This section describes a search among 13 crystals of space group C222 for a formation energy of -1.26 eV/atom, within a tolerance of 0.10 eV/atom. Each candidate was calculated in turn with PBEsol as implemented in VASP.

The following table lists the mean nearest-neighbour distance of each candidate, taken from earlier calculations.

| candidate | mean nearest-neighbour distance (Å) |
|---|---|
| Sc2GeSnSb2Te8 | 2.91 |
| Rb3Ga4TlTe4Se4 | 2.73 |
| HfW3O8 | 1.98 |
| Ta2NbVO8 | 1.99 |
| Ti2MoSi6 | 2.53 |
| AuPdBi8 | 2.92 |
| Ti2TaVSi4Ge4 | 2.54 |
| Sc2In2GeSnSe8 | 2.72 |
| HfV3O8 | 1.91 |
| ZrTiV2O8 | 1.92 |
| CuAuSn8 | 2.77 |
| MgCdHgTe3 | 2.80 |
| Zr2HfNbS8 | 2.47 |

Among crystals of space group C222, a larger mean nearest-neighbour distance mostly goes with a higher formation energy, according to earlier results. This guides which candidate to try next. We started with Ta2NbVO8, which gives -2.63 eV/atom. Since the result is too low, we moved to a larger mean nearest-neighbour distance and calculated Ti2MoSi6 (2.53 Å), obtaining -0.65 eV/atom. From the last two results, a straight line suggests a mean nearest-neighbour distance of about 2.36 Å. The nearest candidate still available is Zr2HfNbS8, with 2.47 Å, and its result is -1.31 eV/atom. This crystal therefore meets the requirement, and no further candidates need to be calculated.